# Volume per atom of Hf3Ge2 (P4/mbm) versus biaxial strain in the (110) plane: search for a target value

For Hf3Ge2 (P4/mbm), the biaxial strain in the (110) plane giving a volume per atom of 18.849 Å³ (within 0.020 Å³) is determined by CHGNet 0.3.0 calculations in the chgnet package. Results can be obtained for -3, -2, -1 and 0 %, but not for intermediate or other settings.

The run at 0 % comes first and gives 18.989 Å³. Because stretching a crystal usually gives it more volume, a value that is too high points to the next setting, -2 %. It gives 18.727 Å³. Fitting a straight line to the last two runs puts the target near -1.1 %. At -1 %, the nearest available setting, the result is 18.862 Å³. The result meets the target of 18.849 Å³ within tolerance, so the search stops here, after three runs.